We want to find the uniaxial strain along z that brings the volume per atom of K2S (antifluorite) to 33.44 Å³, with a tolerance of 0.07 Å³, using PBEsol calculations in the unnamed plane-wave code. In this exercise the calculations can be carried out only at the settings -3, -2.5, -2, -1.5, -1, -0.5, 0, +0.5, +1 and +2 %, so the answer must be chosen from among these values.

A first calculation at 0 % yields 32.90 Å³. So far the value is too low. Since stretching a crystal usually gives it more volume, the next setting should lie on the side that corrects this, and we therefore try +1 %, which gives 33.23 Å³.

From a linear estimate through the last two runs, the target should lie near +1.64 %. The closest setting on offer is +2 %, which gives 33.56 Å³. The search therefore ends without a setting that satisfies the tolerance. Between the neighbouring settings +1 % and +2 % the result passes through the target of 33.44 Å³, but neither run lands close enough to it. The best we can offer is +2 %, with 33.56 Å³. Interpolating linearly between the two results, we would expect to reach the target at about +1.64 %.